**Finding the biaxial strain in the (001) plane that gives TiW (Cmmm) the wanted maximum zone-centre phonon frequency without LO shift**

Here we search for the biaxial strain in the (001) plane that gives TiW (Cmmm) a maximum zone-centre phonon frequency without LO shift of 239.1 cm⁻¹, within 1.0 cm⁻¹. Each run is a calculation with MACE-MPA-0 in MACE. For this question, the runs are limited to -3, -2, -1 and 0 %. Other settings cannot be computed here.

Our first run is at 0 %. It gives 220.0 cm⁻¹.

Here is what we know so far: the first run used the end of the range, and its value is too low. The remaining settings all lie on one side of it. Trying −2 % next, we get 238.7 cm⁻¹.

That is close enough to the target of 239.1 cm⁻¹, so the search stops here after two runs.